### Search over pressure for a chosen lattice parameter c of Sc2TaNbSe6 (R3)

For Sc2TaNbSe6 (R3), the pressure is varied until the lattice parameter c reaches 19.3087 Å within 0.0100 Å. All runs use PET-OMAD-S in UPET 0.3.1. Only the settings 0, 0.5, 1 and 2 GPa are supported for runs.

Starting at 0 GPa, the run returns 19.4209 Å.

1 GPa is chosen next because the value is too high and pressure usually shortens the lattice parameters. The calculation returns 19.3058 Å.

The result matches the target 19.3087 Å within the tolerance, so no further runs are needed.

By interpolation, the setting for exactly 19.3087 Å is about 0.975 GPa.